The aim was to find which of 13 crystals that contain tin had a longitudinal speed of sound of 9.39 km/s, within 0.10 km/s. The longitudinal speed of sound was calculated with SevenNet-l3i5 in SevenNet 0.13.0 for one candidate at a time. Values of the mean atomic mass, already known for every candidate, are given in the table below.

| candidate | structure | mean atomic mass (u) |
|---|---|---|
| GeSn | Pmma | 95.67 |
| CdCu2SnTe4 | Ama2 | 108.58 |
| Ca3Hf4SnO12 | Im-3 | 57.24 |
| Si5SnPbC5 | P3m1 | 43.87 |
| Ge3Sn3N8 | P-6 | 49.01 |
| PtSn3Se2S6 | C2 | 75.13 |
| Si7Sn9 | P3m1 | 79.06 |
| Si3Ge5Sn2 | I-4m2 | 68.48 |
| Cu9Ag3Sn4 | Pm | 85.65 |
| CaHf2SnO6 | Amm2 | 61.18 |
| Si5SnC6 | P31m | 27.60 |
| GeSnTeSe | R3m | 99.48 |
| SnPbSO2 | P4/mmm | 77.99 |

The choice of candidates was guided by earlier results for crystals that contain tin, in which the longitudinal speed of sound was mostly lower where the mean atomic mass was higher.

The first calculation, for Ca3Hf4SnO12, yielded 6.24 km/s. As the value fell short of the target, the next candidate was Si5SnC6, whose mean atomic mass was lower at 27.60 u. The result was 9.35 km/s. This crystal matched the target of 9.39 km/s, and the search ended after two runs.